Search among crystals that contain hafnium for a crystal with a set formation energy

It is to be found which of 12 crystals that contain hafnium reaches a formation energy of -0.8157 eV/atom to within 0.1000 eV/atom. For this, r2SCAN calculations in VASP 6.6.1 are run on one candidate at a time.

For each candidate, the mean nearest-neighbour distance has been determined in earlier calculations. These values are collected in the table below.

```
candidate            mean nearest-neighbour distance (Å)
BaSrHfSnO6 (P4/n)                                   2.20
ZrHf2SnO8 (I-42m)                                   2.03
HfTiNbN3 (P-3m1)                                    2.18
Hf2CS (P6_3/mmc)                                    2.38
HfTa2NbMo4 (P4/mmm)                                 2.80
HfTi2Pb3Se9 (Cmmm)                                  2.61
HfTa4W2C7 (R3m)                                     2.22
ZrHfTi2Si2Ge2 (Pm)                                  2.57
KLaHfTiO6 (F-43m)                                   2.14
HfTi2TaSi4 (Pmmm)                                   2.62
HfTi2TaO8 (C2/m)                                    1.99
Mg3Hf2O7 (Cmc2_1)                                   2.01
```

The selection is guided by a trend seen in earlier results for crystals that contain hafnium: where the mean nearest-neighbour distance is larger, the formation energy is mostly higher as well.

A first calculation was made for HfTi2TaO8, giving -3.3899 eV/atom. The value is too low. The search moves to a larger mean nearest-neighbour distance. For HfTi2Pb3Se9, with 2.61 Å, the result is -0.8253 eV/atom. This is the crystal that was looked for, and no further candidates are examined. In total, two runs were required.